Which of the crystals of space group R3 has the wanted elastic constant C44?

Which of these 8 crystals of space group R3 has an elastic constant C44 of 80.7 GPa, within 1.0 GPa? To answer that, the candidates were calculated one at a time with PET-OMat-S in UPET. Earlier calculations give the formation energy for every candidate, listed here:

| candidate | formation energy (eV/atom) |
|---|---|
| Ru3WGe4 | -0.1241 |
| Co3PtSi3Ge | -0.4279 |
| Ni3RuSi4 | -0.5046 |
| Co3NiSi3Ge | -0.4590 |
| Co3NiSn4 | 0.0276 |
| Co3PdSi3Ge | -0.4102 |
| Zr3Si3N8 | -1.1585 |
| Al4CoPt3 | -0.8937 |

A helpful pattern from earlier work on crystals of space group R3 is that those with a higher formation energy mostly have a lower elastic constant C44. We can use that to decide which candidate to try. I started with Ni3RuSi4, which gives 79.3 GPa. This is less than the target, which points toward a lower formation energy. Al4CoPt3, with -0.8937 eV/atom, gives 73.2 GPa. The rule of thumb did not hold for Al4CoPt3, whose value moved away from the target. The formation energy is only part of the picture, and the search goes on. Since the value falls short, the next candidate is Zr3Si3N8, whose formation energy of -1.1585 eV/atom is lower. The result is 81.1 GPa. That is close enough to 80.7 GPa, so the search stops with this crystal.